We look among 11 crystals that contain scandium for one with an elastic constant C11 of 200.8 GPa, within 6.0 GPa. Each candidate is calculated separately with rev-vdW-DF2 in CP2K 2026.2. The table below lists the volume per atom for each candidate, taken from earlier calculations.

| candidate | volume per atom (Å³) |
|---|---|
| Sc3GaGe (Pm-3m) | 24.974 |
| ScNiSb (half-Heusler) | 19.014 |
| Sc3InC (Pm-3m) | 18.572 |
| ScInN2 (P3m1) | 15.224 |
| Sc2Te2Se (R-3m) | 27.630 |
| Sc3GaC (Pm-3m) | 17.687 |
| ScB2 (P6/mmm) | 9.936 |
| ScSbTeSe2 (R3m) | 27.557 |
| ScGe2SbTe5 (R3m) | 31.139 |
| Sc2ZnPd (Heusler) | 18.145 |
| Sc3GaSi (Pm-3m) | 24.146 |

What we know from crystals that contain scandium is that a larger volume per atom tends to come with a lower elastic constant C11. The choice of candidates follows from this.

For ScInN2, the first crystal we calculate, the elastic constant C11 is 213.8 GPa.

That is too high, so the next candidate has a larger volume per atom: Sc3GaC, with 17.687 Å³. It gives 238.0 GPa.

Here the trend breaks down: Sc3GaC ends up further from the target. We keep in mind that the volume per atom is only a rough guide and continue. With the value too high, the next choice is Sc3InC, whose volume per atom of 18.572 Å³ is larger. The calculation gives 221.2 GPa.

The value exceeds the target, so ScNiSb, with a larger volume per atom of 19.014 Å³, comes next and gives 197.9 GPa.

That makes it the crystal we set out to find.